I look among 12 crystals of space group Pa-3 for one with a mean nearest-neighbour distance of 1.8950 Å within 0.0400 Å, calculating each candidate in turn with PBE in VASP 6.6.1.

Each candidate's mean atomic mass is known beforehand and appears below.

```
candidate,mean atomic mass (u)
PtSb2,146.2
MgTe2,93.2
PtP2,85.7
SnS2O6,31.0
CuS2,42.6
PdS2,56.8
PtBi2,204.3
PtAs2,115.0
NbAs2,80.9
BeTe2,88.1
SnS2,60.9
NiAs2,69.5
```

My choice was guided by earlier results for crystals of space group Pa-3. In these, a higher mean atomic mass mostly comes with a larger mean nearest-neighbour distance. My first calculation is for BeTe2 and gives 2.7107 Å. The result is too high. I move to a lower mean atomic mass and try SnS2O6 (31.0 u), which gives 1.6177 Å. A linear estimate gives a mean atomic mass of about 45.5 u. The nearest remaining candidate is CuS2 with 42.6 u, and its result is 2.1775 Å. I am ending the search without a match. From the results so far and the rule that guided the search, the crystal I want should have a mean atomic mass between 31.0 u and 42.6 u, but none of the untried candidates falls in that range. The closest result was that of SnS2O6, at 1.6177 Å.